A target effective hole mass among crystals of space group Cm

Using vdW-DF-cx in SIESTA, we calculate the effective hole mass of 11 crystals of space group Cm one at a time until one reaches 4.256 mₑ, within 0.020 mₑ. The following table gives the minimum direct gap of every candidate, as found in earlier calculations.

| candidate | minimum direct gap (eV) |
|---|---|
| Cd4TeSe3 | 0.47 |
| Mg2ZnHgTe4 | 1.10 |
| Cd2TeSe | 0.58 |
| Al8Sb3As5 | 0.82 |
| Mg2ZnCdS4 | 2.15 |
| GaAlSb2 | 0.37 |
| AlGa2As2P | 1.17 |
| Sc2GeSnO7 | 3.15 |
| MgZn5O6 | 1.26 |
| Mg2ZnCdSe4 | 1.50 |
| GaAlAs2 | 0.91 |

Earlier results for crystals of space group Cm show that those with a larger minimum direct gap mostly have a larger effective hole mass, and we use this to guide the choice of the next candidate.

Mg2ZnHgTe4 is calculated first, and its effective hole mass is 0.404 mₑ. As this falls short, the next choice is Sc2GeSnO7, whose minimum direct gap of 3.15 eV is larger, and its result is 4.243 mₑ. We have therefore found the crystal in question and can stop here.